Picking a crystal by its minimum direct gap among crystals that contain lead

Target: a minimum direct gap of 2.520 eV, with a tolerance of 0.100 eV, from a pool of 11 crystals that contain lead. We calculate candidates one by one with rSCAN in VASP. For each candidate, the formation energy is already known from earlier calculations, as listed here.

```
candidate           formation energy (eV/atom)
Pb2TeS (P4/mmm)                        −0.5014
Hf2SnPb3O9 (Amm2)                      −2.4580
Ti2SnPb3O9 (Pm)                        −2.2605
SnPbBi2O6 (R-3)                        −1.4104
Sn3PbTe4 (Pm-3m)                       −0.3193
TiSnPb2O6 (P4/mmm)                     −2.1124
LiRePb2O6 (Fm-3m)                      −1.6420
SrTi2PbO6 (P4/mmm)                     −3.0384
CaTi2PbO6 (P4/mmm)                     −3.0035
Pb2SeS (C2/m)                          −0.6839
La2SnPbO6 (R-3)                        −2.6450
```

The choice follows a trend seen for crystals that contain lead. Earlier results show that a higher formation energy mostly comes with a smaller minimum direct gap. The first calculation, for SnPbBi2O6, gives a minimum direct gap of 2.089 eV. Too low, which points to a lower formation energy. TiSnPb2O6, at −2.1124 eV/atom, gives 2.150 eV. Since that is too low, we choose Hf2SnPb3O9, with a lower formation energy of −2.4580 eV/atom, and obtain 3.371 eV. Drawing a line through the last two points, the target sits near a formation energy of −2.2171 eV/atom. Ti2SnPb3O9 comes closest with −2.2605 eV/atom and gives 2.529 eV. That is close enough to 2.520 eV. This crystal is the answer, and the search took four runs.